On the share of Al replaced by Ga required for a given band gap of Al2O3 (C2/m)

The task is to find the share of Al replaced by Ga at which the band gap of Al2O3 (C2/m) reaches 4.786 eV, within 0.100 eV. This is answered by calculations with GLLB-SC in GPAW. The structures entering these calculations were taken from an earlier relaxation with PBEsol. Runs are possible at 0, 25, 50, 75 and 100 %, and at no intermediate or other setting.

Starting at 0 %, the calculation gives 8.030 eV.
The first run, at the extreme setting, gave a value that was too high, which leaves only one direction open. The run at 25 % comes next and yields 6.651 eV.
Taking the last two runs and assuming a straight line, the target is expected near 59 %. The nearest possible setting is 50 %, and it gives 5.886 eV.
Drawing a straight line through the last two points puts the target near 86 %. The next run is therefore made at 75 %, the nearest available setting, and gives 5.138 eV.
The direction was correct but the step was insufficient. At 100 %, further along, the result is 4.551 eV.
The target of 4.786 eV lies between the results for 75 % and 100 %, which are neighbouring settings, but neither result is within the tolerance. The closer of the two is 100 %, with 4.551 eV. A straight line between the two results reaches the target at about 90 %.